We search 9 crystals that contain strontium for a mean nearest-neighbour distance of 2.77 Å, within 0.04 Å, running rVV10 in VASP on a single candidate at each step. The mean atomic mass of each candidate is already known and appears in the table below.

```
candidate   structure  mean atomic mass (u)
SrPbPI           Pmm2                113.17
SrSnO2         Cmc2_1                 59.58
SrCaHfAlO6      F-43m                 42.92
SrPbPCl          Pmm2                 90.31
SrPbPBr          Pmm2                101.42
SrCaTeS           R3m                 71.84
Sr2Bi2Te5       P-3m1                136.80
SrMoGeO6         P312                 39.13
SrTi2PbO6        P4mm                 48.65
```

The search draws on earlier results for crystals that contain strontium, which show that a higher mean atomic mass mostly comes with a larger mean nearest-neighbour distance.

For the first candidate, SrCaHfAlO6, the calculation yields a mean nearest-neighbour distance of 2.10 Å. This is too low, so the next candidate has a higher mean atomic mass: SrPbPCl, at 90.31 u. It gives 2.78 Å. This crystal is the one the search looks for, so the search ends here.